The goal is an effective electron mass of 0.29 mₑ, within 0.02 mₑ, and the candidates are 15 crystals of space group P4/mmm that contain oxygen. Calculations with PBE in FLEUR are done for one candidate at a time. Structural relaxation was done in advance with PBEsol, and these calculations start from the relaxed structures. Earlier calculations give the minimum direct gap of each candidate, as listed below.

```
candidate	minimum direct gap (eV)
Lu2ScAlO6	2.96
KLaSn2O6	2.09
CaZr2SnO6	2.73
SrSn2PbO6	2.37
LiGaO2	1.21
LuYSc2O6	2.51
TiGe2SnO6	1.98
Y2ScAlO6	2.63
LuBi2ClO4	1.58
HfSnPb2O6	2.53
MgZnO2	2.93
KHf2BiO6	2.78
BaHf2PbO6	3.59
LuYAl2O6	3.65
Cs2TaNbO6	1.40
```

For crystals of space group P4/mmm that contain oxygen, earlier results indicate that the effective electron mass is mostly larger where the minimum direct gap is larger. The choice of candidates follows this trend.

First, LiGaO2 is calculated, giving 0.18 mₑ. This is too low, so the next candidate has a larger minimum direct gap: LuBi2ClO4, whose minimum direct gap is 1.58 eV. It gives 0.26 mₑ. A linear estimate from the last two results places the target near a minimum direct gap of 1.72 eV. The closest remaining candidate is TiGe2SnO6 (1.98 eV), which gives 0.29 mₑ. That value is close enough to 0.29 mₑ, so this crystal is the one sought, found after three runs.